Among 11 crystals of four elements, we seek a crystal whose formation energy equals -0.4842 eV/atom to within 0.0800 eV/atom. Candidates are calculated one after the other with MACE-MPA-0, using MACE 0.3.16.

For each candidate, the table below gives the volume per atom obtained in previous calculations.

```
candidate   structure  volume per atom (Å³)
CdPbTeSe         P3m1                37.964
MgZrAl2O6        Pmma                 9.818
Ca2AgOsO6       Fm-3m                14.146
Hf2TiCrN4        P2/m                10.418
HfNbPb2O6        I4mm                14.453
Hf2Si3GeN8         Pm                12.749
Y4ScInN6        P-6m2                16.346
HfGeSn2N4          Cm                15.650
Ga2CuPS2        I-4m2                19.856
Al5InSbN5        P3m1                13.670
CeGaNi2As        I4mm                16.743
```

Within crystals of four elements, those with a larger volume per atom have in earlier results mostly shown a higher formation energy. The next candidate is chosen with this in mind.

1. Al5InSbN5 is calculated first and gives -0.8844 eV/atom.
2. The value lies below the target. Choosing a larger volume per atom, the next candidate is CeGaNi2As at 16.743 Å³, giving -0.6762 eV/atom.
3. A linear estimate from the last two results puts the target near a volume per atom of 19.577 Å³. The closest remaining candidate is Ga2CuPS2, with 19.856 Å³, which yields -0.5152 eV/atom.

The crystal sought has thereby been found, after three runs in total.